Selection of crystals that contain bromine by volume per atom

Starting from 11 crystals that contain bromine, candidates were calculated one by one with LDA in the unnamed plane-wave code to find one with a volume per atom of 19.88 Å³, within 0.80 Å³. Known values of mean atomic mass for the candidates are listed below.

```
candidate	structure	mean atomic mass (u)
Cs2GeI5Br	I4mm	117
Li2BrCl	R-3m	32
Au2BrCl	R-3m	127
Ru2PS2Br	P2_1	63
Rb2TeBrCl5	I4mm	62
Cu2BrCl	R-3m	61
Ag2BrCl	R-3m	83
Na2BrCl	R-3m	40
Cu2Ag2PBr	P4mm	76
Cs2Pb2Br3Cl3	Pmmm	103
Cs2Pb2I2BrCl3	Pmmm	112
```

Earlier results for crystals that contain bromine showed that those with a higher mean atomic mass mostly had a larger volume per atom. This guided the choice of candidates. Cu2BrCl was taken as the first candidate. Its volume per atom was 16.20 Å³. To raise the value, a higher mean atomic mass was needed. Cu2Ag2PBr, with a mean atomic mass of 76 u, came next and gave 17.29 Å³. From the last two results, a straight line pointed to a mean atomic mass of about 112 u. The remaining crystal closest to this was Cs2Pb2I2BrCl3, with 112 u. Its result was 38.73 Å³. The straight line through the two latest results met the target at a mean atomic mass of about 80 u, and Ag2BrCl, at 83 u, was the nearest candidate left. It gave 20.46 Å³. The search ended here, since this crystal was the one being looked for.